### Finding the right mean nearest-neighbour distance among crystals that contain lead

To find which of 15 crystals that contain lead reached a mean nearest-neighbour distance of 2.1275 Å, within 0.0300 Å, candidates were calculated singly with vdW-DF-C09 in SIESTA 5.4.2. Before the search, the mean atomic mass was on hand for all candidates:

```
candidate,mean atomic mass (u)
SnPb (Cm),162.95
MgPbO2 (P4mm),65.88
TaPb2BiO6 (Pmna),90.03
Ge3Pb5O8 (Imm2),86.37
BaSn2PbO6 (Amm2),67.79
Ba2TiPbO6 (Fm-3m),62.57
CsPbCl3 (cubic perovskite),89.29
FePbCO2 (P4/mmm),61.41
BaPbO3 (cubic perovskite),78.51
Ge4PbS5 (I4/mmm),65.80
TiSnPb2O6 (P4mm),67.70
PbTiO3 (cubic perovskite),60.61
HfTiPb2O6 (Fm-3m),73.68
HgPb2S3 (Immm),118.53
SnPbO2 (Cmc2_1),89.48
```

Previous calculations on crystals that contain lead had shown a tendency for the mean nearest-neighbour distance to be larger when the mean atomic mass was higher. That tendency guided which candidate came next. The first candidate was SnPb, with a mean nearest-neighbour distance of 2.9079 Å. That was too high, so the next candidate had a lower mean atomic mass: TaPb2BiO6, with 90.03 u. It gave 2.1632 Å. A linear estimate from the last two results pointed to a mean atomic mass of roughly 86.53 u. The closest candidate left was Ge3Pb5O8 (86.37 u), which gave 2.1706 Å. The value for Ge3Pb5O8 ended up further from the target, so the mean atomic mass evidently did not settle everything. The search proceeded. Since the value was above the target, BaPbO3 was tried next, with a lower mean atomic mass of 78.51 u. The result was 2.3428 Å. Contrary to the rule of thumb, BaPbO3 took the value further from the target. The mean atomic mass alone did not decide the outcome, and the search continued. Since the value was above the target, PbTiO3 was tried next, with a lower mean atomic mass of 60.61 u. The result was 2.1314 Å. With that result, the search had found its crystal after five runs.